**The biaxial strain in the (001) plane at which BaYSe2F (P4/mmm) attains a prescribed electronic permittivity**

The biaxial strain in the (001) plane is varied until the electronic permittivity of BaYSe2F (P4/mmm) lies within 0.006 of 5.062. The electronic permittivity is obtained with r2SCAN in the unnamed plane-wave code. Only the settings -3, -2, -1 and 0 % are available for calculation.

Run 1 is at 0 % and gives 5.027. At the starting setting, which lies at one end of the range, the value came out too low. All remaining candidates lie on one side of this setting. Of these, -2 % was run next. Its result is 5.100. From a straight line through the last two results, the target lies at about -1.0 %. The next run is at -1 % and gives 5.061. The target is met within the tolerance. The search ends with this run.